Which of 10 crystals of space group C2 has a Drude plasma energy of 5.4 eV, within 0.1 eV? To answer this, candidates are calculated one after another with PBEsol in VASP 6.6.1. Earlier calculations provide the volume per atom of each candidate, as listed below.

| candidate | volume per atom (Å³) |
|---|---|
| TiTaSi3Ge | 14.450 |
| TiNbSi3Ge | 14.482 |
| TaNb2CN2 | 10.829 |
| ZrTiSi3Ge | 15.472 |
| In5Sn | 25.807 |
| Au5Sn | 17.852 |
| HfTiSi3Ge | 15.224 |
| Ag5Sn | 17.569 |
| CuPt | 13.381 |
| Cu5Sn | 12.992 |

Among crystals of space group C2, a larger volume per atom has mostly come with a higher Drude plasma energy in earlier results. The search used this to decide which candidate to try. For the first candidate, CuPt, the result is 4.7 eV. Because this is too low, we move to a larger volume per atom and calculate HfTiSi3Ge, whose volume per atom is 15.224 Å³. This gives 5.3 eV. The search stopped here, since this crystal gives the required value within the tolerance.